A crystal with a set effective hole mass, chosen from crystals of four elements

One candidate at a time, r2SCAN calculations in VASP give the effective hole mass of 16 crystals of four elements, with the aim of reaching 0.507 mₑ within 0.070 mₑ. The following table lists the band gap of each candidate, taken from earlier calculations.

```
candidate,structure,band gap (eV)
TlPbI2Br,Pmmm,1.299
Cd4TeSe2S,P-42m,0.948
Al3GaPN3,Cm,0.753
HfSnPb2O6,P4mm,2.915
AlGa2In2Sb5,C222_1,0.382
ZnSiAsP,I2_12_12_1,1.412
Al3GaPN3,P1,0.635
Al2Ga2PN3,Pm,0.332
ScCdS2Cl,P2/m,1.580
Ba3CaNb2O9,P6_3/mmc,3.680
LuYTa2O8,C2,4.581
GaAg2BiO4,P-3m1,0.883
RbCa2AsSe,I-4m2,0.664
Be2SiGeAs4,I-4,0.866
Zn5Hg3SeS7,P3m1,0.634
Mg4Te2SeS,P3m1,2.316
```

In earlier results for crystals of four elements, a larger effective hole mass is mostly found together with a larger band gap. This helps in picking the next candidate. The search starts with Cd4TeSe2S, which gives an effective hole mass of 0.248 mₑ. This is below the target, and ZnSiAsP is chosen next for its larger band gap of 1.412 eV. It yields 0.261 mₑ. The result lies below the target. The next candidate therefore has a larger band gap: ScCdS2Cl, at 1.580 eV, which gives 0.552 mₑ. The search ends here, as this crystal is the one that was looked for.